The aim was to find the strain along [100] under uniaxial stress at which MgV2O6 (C2/m) attained a volume per atom of 13.081 Å³ within 0.020 Å³. Calculations were performed with PBEsol in Quantum ESPRESSO. Only the settings -1.6, -0.8, 0, +0.8 and +1.6 % were available for the calculations.

The starting point was 0 %, with a result of 13.165 Å³. It is known that stretching a crystal usually gives it more volume. As the current value was too high, -1.6 % was tried next and yielded 12.965 Å³. Drawing a straight line through the last two points gave an estimate of about -0.67 %. The nearest available setting was -0.8 %, which gave 13.067 Å³. This value fell within the tolerance, so the search was concluded after three runs.

The runs were performed in the sequence given in the following table.

| strain (%) | volume per atom (Å³) |
|---|---|
| 0 | 13.165 |
| -1.6 | 12.965 |
| -0.8 | 13.067 |